SiSn (Pmma): the biaxial strain in the (010) plane that gives a chosen volume per atom

At which biaxial strain in the (010) plane does the volume per atom of SiSn (Pmma) reach 25.936 Å³, within 0.040 Å³? Calculations with PBEsol in VASP 6.6.1 answer this. Calculations can be done at -3, -2, -1 and 0 % and at no other setting.

A first calculation at 0 % yields 26.616 Å³. It is known that stretching a crystal usually gives it more volume. With the current value too high, the search continues at -1 %, which yields 26.364 Å³.

A straight line through the two latest results crosses the target near -2.7 %. The closest available setting is -3 %, and it yields 25.915 Å³. This is within the tolerance, and the search ends.